Finding the biaxial strain in the (010) plane at which AlInCu2O4 (C2/m) reaches a target density

The aim here is to find the biaxial strain in the (010) plane at which the density of AlInCu2O4 (C2/m) equals 5.703 g/cm³ to within 0.007 g/cm³. The calculations use PET-OMat-S as implemented in UPET 0.3.1. Calculations are available only at -1, -0.5, 0, +0.5 and +1 %.

Beginning at 0 %, the calculation returns 5.669 g/cm³. It is known that stretching a crystal usually lowers its density. Given a result that is too low, the search continued with -0.5 %, which gave 5.703 g/cm³. This meets the target 5.703 g/cm³ within the tolerance, and no further run is needed.